# Shear modulus across crystals that contain indium: finding a suitable candidate

This search covers 10 crystals that contain indium. The goal is a shear modulus of 80 GPa within 2 GPa, and candidates are calculated one after another using MACE-MPA-0+D3(BJ) in MACE 0.3.16.

Previous calculations provide the mean nearest-neighbour distance for every candidate:

```
candidate	mean nearest-neighbour distance (Å)
In2BP3 (Imm2)	2.171
InCuI2Br2 (P2/m)	2.621
In4TeSe2S (Pm)	2.640
YInN2 (P-4m2)	2.222
AlInCu2O4 (C2/m)	1.904
Ga9In3TeSe2S9 (P31m)	2.436
AlGa4InSb6 (Cm)	2.661
In4Se3S (C2/m)	2.612
In2CdSe2S2 (C2)	2.536
InSiCN (P3m1)	1.897
```

For crystals that contain indium, previous results indicate that the shear modulus mostly falls as the mean nearest-neighbour distance rises: a larger mean nearest-neighbour distance tends to mean a lower shear modulus. The choice of candidate follows this trend.

First up is YInN2, with a calculated shear modulus of 28 GPa.

Too low. We move to a crystal with a smaller mean nearest-neighbour distance, namely InSiCN (1.897 Å), which gives 80 GPa.

This is close enough to the target, and the search among the candidates ends here after two runs.